The search covers 11 crystals of two elements, with a target effective electron mass of 0.540 mₑ and a tolerance of 0.020 mₑ. Calculations are made with PBEsol in VASP, one candidate at a time.

Earlier calculations give the following values of band gap for the candidates.

```
candidate     structure  band gap (eV)
HgP2           P4_32_12           1.12
SiO2             P3_221           5.70
BaO           NiAs type           2.43
SrSe          rock salt           2.02
TiO2           I4_1/amd           2.06
TiO2             P6_422           3.39
Al7Te10             R32           1.41
LiBr           wurtzite           4.83
CdP2             I4_122           0.67
CsAu          CsCl type           0.77
K2O        antifluorite           1.85
```

In choosing among the candidates, use is made of the observation that, for crystals of two elements, a larger band gap mostly goes with a larger effective electron mass. First, CsAu is calculated. Its effective electron mass is 0.216 mₑ. The result is too low. BaO, whose band gap is larger at 2.43 eV, follows and gives 0.530 mₑ. The search among the crystals ends here, since this one fulfils the condition.